# Finding the strain along [110] under uniaxial stress that gives BPO4 (I-4) a target volume per atom

At which strain along [110] under uniaxial stress does the volume per atom of BPO4 (I-4) come to 10.89 Å³, within 0.01 Å³? To answer this, PBE calculations are run in VASP at several settings. Calculations are possible at -1.5, -1, -0.5 and 0 %. Settings in between these values are not covered.

The search starts at 0 %, where the result is 11.02 Å³. The next setting follows from the fact that stretching a crystal usually gives it more volume. Since the value so far is too high, the run is made at −0.5 %, and the result is 10.98 Å³. From the last two runs, a linear estimate puts the target at about −1.63 %. The run is made at −1.5 %, the nearest available setting, and gives 10.89 Å³. This value matches 10.89 Å³ within the tolerance, which ends the search.